The aim is a mean nearest-neighbour distance of 2.5604 Å for Ga2SbAs (P-4m2), within 0.0008 Å, by changing the biaxial strain in the (001) plane. Each setting was calculated with PET-OMat-S, using UPET. Keep in mind that we can only run the calculations at -0.5, 0, +0.5 and +1 %, so the answer has to be one of those settings.

I started at +1 %, which gives 2.5760 Å. The current result is too high, and stretching a crystal usually moves its atoms apart. Putting those two together, the next setting to try was 0 %. It gave 2.5656 Å. The last two points, joined by a straight line, hit the target at about -0.50 %. The nearest setting to that is -0.5 %, which comes out at 2.5605 Å. That is close enough to 2.5604 Å, so no further runs were needed.